Among 9 crystals that contain magnesium, the task is to identify a crystal whose band gap equals 6.297 eV within 0.100 eV. Each candidate in turn is calculated with r2SCAN in VASP. All structures entering these calculations had previously been relaxed with PBE. For all candidates the mean atomic mass is available in advance, as shown below.

| candidate | structure | mean atomic mass (u) |
|---|---|---|
| MgCd5Se3S3 | P3m1 | 77 |
| MgZnTe2 | R3m | 86 |
| MgCdSn2O4 | Amm2 | 55 |
| MgTaHg6 | P-6m2 | 176 |
| MgBe3O4 | Cm | 14 |
| Mg2ZnAu3 | R-3m | 117 |
| Mg2HfSnO6 | I4/m | 44 |
| Mg4As2BrCl | P2/m | 45 |
| Mg3HgSe2S2 | Pmm2 | 62 |

The choice was guided by a trend seen in earlier results for crystals that contain magnesium, namely that a higher mean atomic mass mostly comes with a smaller band gap. Starting with MgZnTe2, the calculated band gap is 1.781 eV. With the result too low, MgBe3O4 is chosen next for its lower mean atomic mass of 14 u. It gives 6.255 eV. This crystal is therefore the one that was sought, found after two runs.